Among 12 crystals that contain strontium, the aim is to find one with a formation energy of -0.713 eV/atom, within 0.050 eV/atom, calculating one candidate at a time with PBE+D3(BJ) in the unnamed code. Values of the volume per atom, known from earlier calculations, are collected below for all candidates.

```
candidate               volume per atom (Å³)
Sr2CaZn2Sb2O8 (I4/mmm)                  14.3
Sr2MgFe2Sb2O8 (I4/mmm)                  13.4
SrPbAsI (Pmm2)                          45.2
Sr2ZnFe2Sb2O8 (I4/mmm)                  13.5
Sr2CaCu2Bi2O8 (I4/mmm)                  14.3
Sr2CaCu2As2O8 (I4/mmm)                  13.4
SrPbAsBr (Pmm2)                         42.2
SrHgPBr (Pmm2)                          29.2
SrPbPI (Pmm2)                           43.2
SrZrBr2O2 (P4mm)                        20.2
Sr2CdFe2Sb2O8 (I4/mmm)                  13.9
Sr2CaFe2Sb2O8 (I4/mmm)                  13.8
```

Among crystals that contain strontium, a larger volume per atom has mostly gone with a higher formation energy in earlier results, and the choice of candidates follows this.

1. A first calculation for Sr2CdFe2Sb2O8 yields -1.539 eV/atom.
2. Next comes SrPbAsBr, chosen for its larger volume per atom of 42.2 Å³ because the last result was too low, and it yields -0.824 eV/atom.
3. To bring the value up, the next candidate is SrPbAsI, whose volume per atom is larger at 45.2 Å³. The result is -0.697 eV/atom.

With this result inside the tolerance, the search among crystals ends after three runs.